# Matching a wanted bulk modulus within crystals that contain carbon

Using UPET with PET-MAD-S 1.6, we calculate the bulk modulus of 11 crystals that contain carbon one by one until one comes to 279 GPa, within 7 GPa.

Earlier calculations give the formation energy of each candidate:

```
candidate         formation energy (eV/atom)
TiTaNb2C4 (P2/m)                     -0.8174
ZrHfW2C2 (P3m1)                      -0.4508
Ti2W3CN4 (P3m1)                      -0.9176
Si3Ge3C (Cm)                          0.2246
Ta3NbC4 (Pm-3m)                      -0.7243
Ge7C (P3m1)                           0.3391
ZrHf4C5 (Immm)                       -1.1099
HfTaSiC (R3m)                        -0.6796
ZrV3C4 (R-3m)                        -0.6416
SiGe4C7 (Cm)                          0.8281
TaNb2CN2 (Imm2)                      -1.0306
```

In earlier results for crystals that contain carbon, the formation energy and the bulk modulus mostly moved in opposite directions, with a higher formation energy matching a lower bulk modulus. This informs which candidate comes next.

1. The first candidate is ZrHfW2C2, and its bulk modulus comes out as 222 GPa.
2. Too low. The next choice is Ti2W3CN4, whose formation energy of -0.9176 eV/atom is lower, and its result is 274 GPa.

This crystal falls within the tolerance and is therefore the match. The search took two runs.